Calculations with r2SCAN in VASP 6.6.1 are used to identify the share of Al replaced by Ga that brings the bulk modulus of Al2O3 (R-3c) to 259.5 GPa, within 1.0 GPa. Calculations can be performed only at the following settings: 0, 25, 50, 75 and 100 %.

The first run, at 100 %, gives 233.1 GPa.

The search began at the edge of the range of settings, where the computed value proved too low. All remaining candidates lie on a single side, and among them 75 % is examined next, with a result of 241.3 GPa.

The last two runs, joined by a straight line, indicate the target at roughly 20 %. The closest setting that can be used is 25 %, where the result is 251.8 GPa.

The last step went in the right direction but not far enough. The next run is therefore made at 0 %, further along, and gives 259.7 GPa.

This agrees with the target within the tolerance, so no further calculation is required.

The exact target of 259.5 GPa would, according to interpolation between the runs, be attained at about 0.6 %.